For AgBr (zinc blende), the share of Ag replaced by Cu is varied until the Poisson's ratio comes within 0.0020 of 0.4230, with each setting calculated in the unnamed code at the PBEsol level. Runs are restricted to the settings 0, 25, 50, 75 and 100 %.

The first run is made at 0 % and gives 0.4486. Because the first run was placed at the end of the available range and its value was too high, the search is restricted to the settings on one side. The next run uses 50 %, and 0.4262 is obtained. To continue the change that moved the value toward the target, the next run is placed at 75 %. The result is 0.4185. The search is closed without a setting that meets the tolerance. For 50 % and 75 %, neighbouring settings, the results enclose the target of 0.4230, but both miss it by more than allowed. 50 % gives the closer result, 0.4262. From a linear fit through the two results, about 60 % is estimated for the target.

The table below lists each run described above, in the order of execution.

| share replaced (%) | Poisson's ratio |
|---|---|
| 0 | 0.4486 |
| 50 | 0.4262 |
| 75 | 0.4185 |